One at a time, 8 crystals that contain copper are examined with SevenNet-l3i5+D3(BJ) in SevenNet to find a crystal whose Young's modulus comes to 126 GPa, within 3 GPa.

For each candidate, the formation energy is already known from previous calculations:

| candidate | structure | formation energy (eV/atom) |
|---|---|---|
| AlInCu2O4 | P2/m | -1.56 |
| ZnCu2SnSeS3 | C2 | -0.48 |
| AlCuNCl | P3m1 | -0.81 |
| AlInCu2Te4 | I-4 | -0.23 |
| AlGaCu2O4 | P2/m | -1.72 |
| AlInCu2O4 | Imm2 | -1.57 |
| Ga2InCuO4 | P-6m2 | -1.39 |
| InCu2BSe4 | I-4 | -0.23 |

For crystals that contain copper, earlier work suggests a general tendency: where the formation energy is higher, the Young's modulus is mostly lower. The search makes use of this.

The search starts with AlInCu2O4 (P2/m), which gives 143 GPa.

The result exceeds the target, and the search turns to a higher formation energy. The choice is Ga2InCuO4, at -1.39 eV/atom, which yields 135 GPa.

Too high, then. Moving to a higher formation energy leads to AlCuNCl (-0.81 eV/atom), for which the calculation returns 125 GPa.

The result identifies this crystal as the one sought, which concludes the search.